Among 12 crystals that contain magnesium, one is sought whose minimum direct gap equals 3.09 eV to within 0.10 eV. Candidates are calculated in turn with SCAN, using VASP. These calculations start from structures that had been relaxed with PBEsol. The following table gives the mean atomic mass of every candidate, which is available beforehand:

| candidate | structure | mean atomic mass (u) |
|---|---|---|
| MgZnAl4Te8 | F-43m | 87.03 |
| MgAl2O4 | Cmcm | 20.32 |
| Mg2CrMoO8 | Amm2 | 27.05 |
| Mg7Se2S5 | I-4m2 | 34.88 |
| MgTa2O6 | P4_2/mnm | 53.58 |
| MgZnO2 | P-4m2 | 30.42 |
| Mg2ZnCdO4 | P3m1 | 36.30 |
| Mg2ZnO3 | P-3m1 | 27.00 |
| Mg3Zn2O5 | R-3m | 28.37 |
| Mg2HfTiO6 | P4/mmm | 37.10 |
| CaMg2BiAs | P3m1 | 74.52 |
| MgZn5O6 | P3m1 | 37.27 |

Earlier results for crystals that contain magnesium show that those with a higher mean atomic mass mostly have a smaller minimum direct gap. This guides the choice of candidates. MgZn5O6 is calculated first and gives 1.43 eV. This is too low, so a crystal with a lower mean atomic mass is taken next: MgAl2O4, whose mean atomic mass is 20.32 u. It gives 6.02 eV. According to a linear estimate, a mean atomic mass of approximately 31.14 u should meet the target. The nearest of the remaining crystals is MgZnO2, whose mean atomic mass is 30.42 u, and the calculation gives 2.43 eV. The last two results, joined by a straight line, suggest a mean atomic mass of about 28.56 u. Among the candidates not yet calculated, Mg3Zn2O5 (28.37 u) is closest. It gives 3.03 eV. The search thus ends with this crystal, whose value matches the target of 3.09 eV within the tolerance.